Finding the pressure that gives CaHfO3 (cubic perovskite) a target band gap

This search asks at which pressure the band gap of CaHfO3 (cubic perovskite) reaches 5.910 eV, within 0.020 eV. G0W0@LDA calculations in ABINIT answer it. All structures use geometries that PBEsol relaxed beforehand. For this question, the data set offers runs at 0, 3, 6, 9 and 12 GPa and nowhere else.

The first run, at 0 GPa, gives 5.565 eV. A value that is too low at the outermost setting leaves only one direction open. The search therefore tries 3 GPa next and obtains 5.684 eV. A linear estimate from the last two runs puts the target near 8.7 GPa. We run at 9 GPa, the closest setting available, and obtain 5.903 eV. This lies within the tolerance, so the search stops.